**Screening crystals of four elements for a target maximum zone-centre phonon frequency without LO shift**

The question was which of 11 crystals of four elements had a maximum zone-centre phonon frequency without LO shift of 368.93 cm⁻¹, within 20.00 cm⁻¹. The maximum zone-centre phonon frequency without LO shift was calculated for one candidate at a time with LDA in VASP.

Each candidate's mean atomic mass had been known before the search and is given here.

```
candidate,mean atomic mass (u)
BaCaHf2O6 (P4/mmm),63.04
BaCdAsF (P4/nmm),85.92
Sr2ZrSnO6 (P4/mmm),48.12
SrVSeO2 (P4/mmm),49.91
Cs2Pb2Br3Cl3 (Cm),102.63
BaAgTeF (P4/nmm),97.95
La2GaInO6 (P4/mmm),55.84
TaAlSn2O6 (P4/mmm),54.13
HfCrW2N2 (P4mm),104.36
Ca2TaAlO6 (P4/mmm),38.41
Li2TaSbO6 (R3),41.26
```

In earlier results for crystals of four elements, those with a higher mean atomic mass tended to have a lower maximum zone-centre phonon frequency without LO shift. Candidates were chosen with this in mind. BaAgTeF was calculated first. Its maximum zone-centre phonon frequency without LO shift was 248.12 cm⁻¹. To raise the value, BaCdAsF was calculated next, its mean atomic mass being 85.92 u and thus lower. The result was 262.06 cm⁻¹. Too low. The search moved to a lower mean atomic mass and chose BaCaHf2O6, at 63.04 u, which gave 843.11 cm⁻¹. The search stopped at this point. Its guiding rule, applied to the results obtained so far, pointed to a mean atomic mass between 63.04 u and 85.92 u. No untried candidate had a mean atomic mass in that interval. The nearest value found was 262.06 cm⁻¹, for BaCdAsF.